**Biaxial strain in the (001) plane needed to reach a target density in RuO2 (rutile)**

At which biaxial strain in the (001) plane does the density of RuO2 (rutile) reach 6.807 g/cm³, within 0.010 g/cm³? This is answered here by calculations with GFN1-xTB in tblite. The runs were limited to 0, +1, +2 and +3 %, and any answer has to be chosen from among these settings.

At +3 %, the starting point, the result is 6.733 g/cm³. The value so far is too low. Since stretching a crystal usually lowers its density, the next setting to try is +1 %, which gives 6.891 g/cm³.

Drawing a straight line through the last two points gives about +2.1 % for the target. The nearest setting we can use is +2 %. It gives 6.808 g/cm³. That result is close enough to the target of 6.807 g/cm³, and no further runs are needed.

The table below lists every run described above, in the order in which it was carried out.

| strain (%) | density (g/cm³) |
|---|---|
| 3 | 6.733 |
| 1 | 6.891 |
| 2 | 6.808 |